We want to find the biaxial strain in the (001) plane at which NiPdGe2 (Pmn2_1) has a volume per atom of 14.425 Å³, allowing 0.020 Å³ either way. Each run is a calculation with PBEsol in VASP. Runs are available at -3.6, -2.4, -1.2 and 0 % and at no other settings.

The first run, at -2.4 %, gives 14.297 Å³.

Our current value is too low. Because stretching a crystal usually gives it more volume, the next run uses 0 %, and the result is 14.559 Å³.

A straight line through the last two runs reaches the target at about -1.2 %. The nearest available setting is -1.2 %, which gives 14.420 Å³.

This is close enough: -1.2 % gives 14.420 Å³, so the target of 14.425 Å³ is met after three runs.